The search covers 12 crystals that contain aluminium. The goal is an elastic constant C12 of 109.6 GPa within 4.0 GPa, calculated for each candidate in turn with PBE in the unnamed plane-wave code.

For each candidate we already know the formation energy from previous calculations, as the table shows.

```json
[
  {"candidate": "Al2CoCu (P4/mmm)", "formation energy (eV/atom)": -0.410},
  {"candidate": "MnAlCoSi (F-43m)", "formation energy (eV/atom)": -0.434},
  {"candidate": "Sc3Al2GaN6 (R3)", "formation energy (eV/atom)": -1.271},
  {"candidate": "InAlSb2 (P-4m2)", "formation energy (eV/atom)": -0.136},
  {"candidate": "AlInO3 (R32)", "formation energy (eV/atom)": -2.165},
  {"candidate": "Al2CoNi (Heusler)", "formation energy (eV/atom)": -0.598},
  {"candidate": "Al2MoO6 (P4_2/mnm)", "formation energy (eV/atom)": -2.459},
  {"candidate": "Al5Mo (P6_322)", "formation energy (eV/atom)": -0.245},
  {"candidate": "Al2GaN3 (P3m1)", "formation energy (eV/atom)": -1.056},
  {"candidate": "Al2Ga3InN6 (P-4m2)", "formation energy (eV/atom)": -0.615},
  {"candidate": "Sc2AlInO6 (R3)", "formation energy (eV/atom)": -2.830},
  {"candidate": "Al3CuPt (P3m1)", "formation energy (eV/atom)": -0.602}
]
```

The choice follows a trend from earlier results for crystals that contain aluminium. Where the formation energy is higher, the elastic constant C12 is mostly lower.

The search begins with AlInO3. The calculation yields an elastic constant C12 of 157.5 GPa.

To bring the value down, you take Sc3Al2GaN6, with a higher formation energy (-1.271 eV/atom), and obtain 111.7 GPa.

The value is close enough to 109.6 GPa, so this crystal is the answer.